**Locating the pressure that sets the density of PbBi2Te4 (I-4m2)**

We sought the pressure at which the density of PbBi2Te4 (I-4m2) reaches 8.23 g/cm³, within 0.05 g/cm³, using PBEsol calculations in GPAW 26.7.0. The calculations are limited to 0, 1.5, 3 and 6 GPa.

At 0 GPa, the first calculation gave 7.70 g/cm³.

So far the result is too low. It is known that pressure raises the density. The search therefore moves to 3 GPa. There the value is 8.22 g/cm³.

This lies within the tolerance of the target value. No further runs are needed.